**Finding the biaxial strain in the (100) plane that gives FeMoB2 (Pmc2_1) a chosen mean nearest-neighbour distance**

Our task is to find the biaxial strain in the (100) plane at which FeMoB2 (Pmc2_1) has a mean nearest-neighbour distance of 1.9819 Å, within 0.0005 Å. Calculations with PBEsol, run in GPAW 26.7.0, will answer it. The choice is restricted to -2, -1, 0, +1 and +2 %, since these are the only settings at which a run can be made.

At 0 %, the starting point, the result is 1.9870 Å.
So far the value is too high. Physics gives a clear hint here: stretching a crystal usually moves its atoms apart. Following that hint, we move to -1 % and obtain 1.9851 Å.
By a straight-line estimate from the two latest runs, we need about -2.7 %. The closest setting is -2 %, which gives 1.9821 Å.
This is within the tolerance, and the search ends here after three runs.